For TaVN2 (P-6), the strain along [1-100] under uniaxial stress is sought at which the transverse strain equals 0.284 % within 0.070 %. All runs use SevenNet-0 in SevenNet 0.13.0. Calculations are available only at the following settings: -1.5, -0.75, +0.75 and +1.5 %.

The first run, at -1.5 %, gives 0.691 %.

At this point the value is too high. From physics, a crystal that is stretched in one direction usually shrinks across it, so -0.75 % comes next, with a result of 0.331 %.

That result meets the target of 0.284 % within the tolerance, so no further runs are needed.